This entry searches 13 crystals of space group Pm for a longitudinal speed of sound of 5.92 km/s within 0.20 km/s. Each candidate is calculated in turn with SevenNet-0+D3(BJ) in SevenNet 0.13.0.

Known values of mean atomic mass for all candidates:

\begin{tabular}{lr}
\hline
candidate & mean atomic mass (u) \\
\hline
MgCd2HgTe4 & 120 \\
Li8Ge2SO7 & 19 \\
AlGaBP3 & 33 \\
Al4SnPbO8 & 40 \\
Al3GaB2P6 & 30 \\
CaHfTiPbO6 & 57 \\
MgZnSn2O6 & 42 \\
Mg2CdSnO4 & 43 \\
Na2AsPH8O10 & 15 \\
MgCdHg2Te4 & 131 \\
Bi4S4I3Cl & 115 \\
AlGa3B2P6 & 37 \\
Ga2BP3 & 41 \\
\hline
\end{tabular}

Earlier results for crystals of space group Pm show that those with a higher mean atomic mass mostly have a lower longitudinal speed of sound. This trend guides the choice of candidates, and it applies only to crystals of space group Pm. A first calculation for Bi4S4I3Cl yields 2.28 km/s. This is too low, so a crystal with a lower mean atomic mass is next: Li8Ge2SO7, with 19 u. It gives 6.32 km/s. Drawing a straight line through the last two results gives a mean atomic mass near 29 u. Al3GaB2P6, with 30 u, is the closest left and gives 7.10 km/s. Al3GaB2P6 goes against the expected trend and lands further from the target. The mean atomic mass alone does not decide, and the search goes on. The next candidate, Mg2CdSnO4, has a higher mean atomic mass of 43 u and gives 5.16 km/s. The last two results, joined by a straight line, point to a mean atomic mass of about 38 u. Of the remaining crystals, AlGa3B2P6 (37 u) is nearest, with 6.20 km/s. Above target, so a higher mean atomic mass is needed. MgZnSn2O6, at 42 u, gives 6.02 km/s. This matches the target of 5.92 km/s within the tolerance, so the crystal is the one looked for.